Selecting one of the crystals that contain phosphorus by elastic constant C13

Among 11 crystals that contain phosphorus, I searched for one with an elastic constant C13 within 4.0 GPa of 50.7 GPa, calculating the candidates one at a time with MACE-MPA-0 in MACE.

For each candidate, the mean nearest-neighbour distance is already known from earlier calculations. I collect these values in the following table.

| candidate | mean nearest-neighbour distance (Å) |
|---|---|
| Cr3PO7 (R3m) | 1.75 |
| Li3Ag3AsP (P3m1) | 2.62 |
| Cs2AuPI6 (P4/mmm) | 3.09 |
| In2AsP (I-42d) | 2.61 |
| Ga4InSb4P (I-4) | 2.56 |
| AlIn2AsP2 (I-4m2) | 2.51 |
| MnSnPN (P3m1) | 2.06 |
| Th2PIO2 (P4mm) | 2.63 |
| In8Sb3As3P2 (P3m1) | 2.69 |
| La2CuP2Se (P-6m2) | 2.57 |
| LaCoPS (P4/nmm) | 2.56 |

I relied on a trend seen in earlier results for crystals that contain phosphorus: where the mean nearest-neighbour distance is larger, the elastic constant C13 mostly falls.

1. My first calculation was for Th2PIO2. The result is 6.9 GPa.
2. That is too low, so I turned next to a crystal with a smaller mean nearest-neighbour distance: MnSnPN, whose mean nearest-neighbour distance is 2.06 Å. It gives 47.3 GPa.

So this is the crystal that the search was meant to find, reached after two runs.